We search 9 crystals that contain aluminium for an effective electron mass of 0.613 mₑ, allowing a tolerance of 0.050 mₑ. Each candidate is treated individually with VASP 6.6.1 at the optB86b-vdW level. Prior to these calculations, all structures had been relaxed using PBEsol. Earlier calculations provide the band gap for every candidate, as summarised in the following table.

| candidate | band gap (eV) |
|---|---|
| AlInS3 (R-3c) | 1.3 |
| AlInO3 (R-3c) | 2.2 |
| BaHfAl2O6 (I-42m) | 3.4 |
| La2ScAlO6 (P4/mmm) | 3.0 |
| AlGa4InN6 (Cm) | 1.5 |
| Al2GaInO6 (Cm) | 2.8 |
| LaScAl2O6 (I-42m) | 3.1 |
| AlGa2In3P6 (P31m) | 1.0 |
| AlInO3 (Cm) | 1.8 |

As earlier results for crystals that contain aluminium show, candidates whose band gap is larger usually have an effective electron mass that is larger as well. The search is steered by this trend. The search starts with AlInO3 (R-3c), which gives 0.291 mₑ. The result being too low, the search proceeds to Al2GaInO6, whose band gap of 2.8 eV is larger. It returns 0.309 mₑ. With the result too low, BaHfAl2O6 is selected for its larger band gap (3.4 eV). Its calculated value is 1.691 mₑ. Drawing a straight line through the last two points, the target corresponds to a band gap near 2.9 eV. Of those left, La2ScAlO6 is closest at 3.0 eV, and its result is 0.636 mₑ. This identifies the crystal sought, and no further candidates need to be examined.